Finding the strain along [010] under uniaxial stress that gives Al5NiCu2Rh2 (C2/m) the wanted uniaxial stress

I looked for the strain along [010] under uniaxial stress that brings the uniaxial stress of Al5NiCu2Rh2 (C2/m) to -2.40 GPa, within 0.40 GPa, using PBEsol in VASP 6.6.1. Keep in mind that runs are only possible at -1.6, -0.8, +0.8 and +1.6 %, so the answer has to be one of those settings.

I started at +1.6 % and got 3.47 GPa. The current value is too high, and more stretching needs more tensile stress. That makes +0.8 % the sensible next step. It gave 1.75 GPa. A straight line through the last two runs hits the target at about -1.13 %. The nearest setting available is -0.8 %, which gives -1.76 GPa. Right direction, not enough distance. Going further to -1.6 % gives -3.53 GPa. The target of -2.40 GPa falls between the results for -1.6 % and -0.8 %, two neighbouring settings, yet neither one is close enough. -0.8 % comes nearest at -1.76 GPa. Interpolating linearly between them puts the target at roughly -1.09 %.